# A beginner's guide to choosing among crystals that contain tellurium by minimum direct gap

Using r2SCAN0 in VASP, we calculate the minimum direct gap of one candidate at a time, looking among 11 crystals that contain tellurium for one that gives 0.4 eV within 0.1 eV. The structures used here were relaxed beforehand with r2SCAN, another method.

Here is the mean atomic mass of each candidate, known before the search begins.

```
candidate           mean atomic mass (u)
CuAgHgSnTe4 (I-4)                    125
Li2HgSiTe4 (I-42m)                    94
MgTe (NiAs type)                      76
Ag2HgSiTe4 (I-42m)                   119
Pb5Te2Se3 (R-3m)                     153
Cu2HgSiTe4 (I-42m)                   108
Au2HgSiTe4 (I-42m)                   142
SnTe (rock salt)                     123
Rb2TeBr6 (Fm-3m)                      86
CdCu2SnTe4 (I-42m)                   109
MgTe (zinc blende)                    76
```

When we look at earlier results for crystals that contain tellurium, a higher mean atomic mass tends to go with a smaller minimum direct gap. That gives us a sensible way to choose. We start with SnTe. The calculation gives 0.9 eV. We are above the target, so we go to CuAgHgSnTe4, whose mean atomic mass of 125 u is higher. This gives 1.0 eV. The rule of thumb did not hold for CuAgHgSnTe4, whose result moved away from the target. Other things besides the mean atomic mass play a role, so the search goes on. We are above the target, so we go to Au2HgSiTe4, whose mean atomic mass of 142 u is higher. This gives 0.5 eV. This lies within the tolerance, so the search ends with this crystal.